### Searching crystals of three elements for a wanted density

Using VASP with r2SCAN, I went through 12 crystals of three elements one at a time to find one with a density of 7.54 g/cm³, within 0.30 g/cm³.

The mean atomic mass is already known for each candidate:

| candidate | structure | mean atomic mass (u) |
|---|---|---|
| YIn3N4 | Pm-3m | 61.17 |
| Pb3BiN | Pm-3m | 168.92 |
| NbGaO4 | P2/c | 37.77 |
| Ca2SnO4 | Pbam | 37.55 |
| Mg2SnO4 | Imma | 33.05 |
| VFeO4 | Cmmm | 28.46 |
| TiRu3O8 | Immm | 39.92 |
| CaMnO3 | Pnma | 28.60 |
| Al7As5P2 | R3m | 44.67 |
| RbHO | Cmcm | 34.16 |
| Zr3RuN4 | P-6m2 | 53.85 |
| Pt2MoSi3 | Pmc2_1 | 95.06 |

Past results on crystals of three elements point one way. A higher mean atomic mass usually comes with a higher density, and that helps decide what to try.

Starting with NbGaO4, the calculated density is 5.89 g/cm³.

That's too low, so next is a crystal with a higher mean atomic mass: YIn3N4, at 61.17 u. It gives 7.67 g/cm³.

That is the one. Finished after two runs.